We search 9 crystals of space group P3m1 that contain nitrogen for an elastic constant C11 of 420.67 GPa, allowing 10.00 GPa. One candidate at a time is calculated with PBEsol in VASP 6.6.1. Table: formation energy for each candidate, taken from earlier calculations.

| candidate | formation energy (eV/atom) |
|---|---|
| ZrMoN | -0.8839 |
| Ta2WCN2 | -0.9180 |
| AlWN2 | -0.7307 |
| TiWN | -0.9179 |
| ScIn2N3 | -0.5835 |
| In2PN | 0.0598 |
| ZrHf2C2N | -1.3761 |
| ZrNb3C2N2 | -1.0695 |
| Ga2InN3 | -0.3521 |

Earlier results for crystals of space group P3m1 that contain nitrogen show that those with a higher formation energy mostly have a lower elastic constant C11. This guides the choice of the next candidate.

The first candidate is ZrHf2C2N, with an elastic constant C11 of 516.23 GPa. This is too high, so the next candidate has a higher formation energy: ZrNb3C2N2, at -1.0695 eV/atom. It gives 547.00 GPa. For ZrNb3C2N2, the result lies further from the target than before. This shows that the formation energy does not determine everything. Since the result was too high, we chose AlWN2, with a higher formation energy of -0.7307 eV/atom. It gave 388.96 GPa. From a straight line through the two latest results, the target lies at a formation energy of roughly -0.7987 eV/atom. We take ZrMoN, with -0.8839 eV/atom, and obtain 415.17 GPa. This crystal is the one sought, and the search ends.